At which share of Sb replaced by P does the lattice parameter c of K4Sb3 (Cmcm) reach 17.0885 Å, within 0.1000 Å? To answer this, calculations with PBE in VASP 6.6.1 are run at several settings. The settings available for the runs are limited to 0, 16.7, 66.7, 83.3 and 100 %.

The first run, at 83.3 %, gives 15.3610 Å. Because the value falls short of the target and one point alone does not reveal the trend, we add a run at 66.7 %, which yields 15.6665 Å. The direction was correct but the step not large enough, so we continue to 16.7 %, which gives 16.7477 Å. A straight line through the last two runs reaches the target at about 1 %. The nearest available setting is 0 %, and there the result is 17.0572 Å. The result is close enough to the target value of 17.0885 Å to fall within the tolerance, and the search is complete after four runs.